Tuning the volume per atom of LaGa2 (P6/mmm) by biaxial strain in the (0001) plane

This memo records a search for the biaxial strain in the (0001) plane at which LaGa2 (P6/mmm) reaches a volume per atom of 24.006 Å³, give or take 0.020 Å³. All runs use PET-OMat-S in UPET. Only the following settings can be run: -0.5, 0, +0.5 and +1 %.

The first run, at 0 %, gives 24.148 Å³. It is known that stretching a crystal usually gives it more volume. The value I have is too high, so I stepped to −0.5 % on the appropriate side and obtained 24.003 Å³. The result is within tolerance of the target, so no further runs are needed. Total: two runs.